The question for La4Ni3O8 (I4/mmm) is which pressure gives a density of 7.350 g/cm³ within 0.020 g/cm³. Runs with PET-OMAD-S in UPET settle it. The setting can take the values 0, 2, 4, 6 and 8 GPa, and runs at intermediate settings are not possible.

Starting from 0 GPa, the calculation returns 7.158 g/cm³. So far the result is too low. It is known that pressure raises the density. This points to 4 GPa as the next setting, which yields 7.353 g/cm³. With this, the target is met and the search is complete.